### Screening crystals of space group R-3m that contain nitrogen for a target density

Which of 10 crystals of space group R-3m that contain nitrogen has a density of 4.200 g/cm³, within 0.100 g/cm³? To find out, we calculate the density of one candidate after another with PBE in VASP 6.6.1.

The mean atomic mass of each candidate is already known and is listed in the following table.

| candidate | mean atomic mass (u) |
|---|---|
| V2N | 38.6 |
| Y4GaN5 | 49.5 |
| Li4IN | 28.1 |
| Sc3Ga2N5 | 34.4 |
| Sr2IN | 79.0 |
| Al3P3N8 | 20.4 |
| Sc7AlN8 | 28.4 |
| Ca2N | 31.4 |
| Hf5SiN8 | 73.8 |
| YScN2 | 40.5 |

Earlier results for crystals of space group R-3m that contain nitrogen show that those with a higher mean atomic mass mostly have a higher density. This guides the choice of the next candidate.

A first calculation, for Al3P3N8, yields 3.998 g/cm³. The result lies below the target. We therefore move to a higher mean atomic mass and calculate Sc7AlN8 (28.4 u), which yields 4.223 g/cm³. This is the crystal that was looked for, so the search ends here.